## Pressure as a handle on the mean nearest-neighbour distance of ZnTe (zinc blende)

The goal is to find the pressure at which the mean nearest-neighbour distance for ZnTe (zinc blende) comes to 2.6264 Å, within 0.0020 Å. I ran PBEsol calculations in CP2K at several settings. Runs are limited to 0, 0.5, 1, 1.5 and 2 GPa, and no other settings are available.

First run: 0.5 GPa, giving 2.6354 Å.

The current value is too high, and pressure usually brings the atoms closer together. That makes 1 GPa the sensible next step. It gave 2.6272 Å. That's within the tolerance, so the search is done.